**Finding the biaxial strain in the (0001) plane at which YAlO3 (R32) reaches a target density**

The density of YAlO3 (R32) is to reach 4.69 g/cm³, within 0.01 g/cm³, by a suitable choice of biaxial strain in the (0001) plane. Calculations with r2SCAN in GPAW 26.7.0 find it. Runs are possible only at -2, -1, 0, +1 and +2 %.

Start at 0 %: the result is 4.78 g/cm³. With the value too high and given that stretching a crystal usually lowers its density, the search moves to +1 %. Result: 4.73 g/cm³.

Drawing a straight line through the last two points puts the target near +1.8 %. We run the nearest setting, +2 %, and get 4.69 g/cm³. Close enough to 4.69 g/cm³, within the tolerance. Done.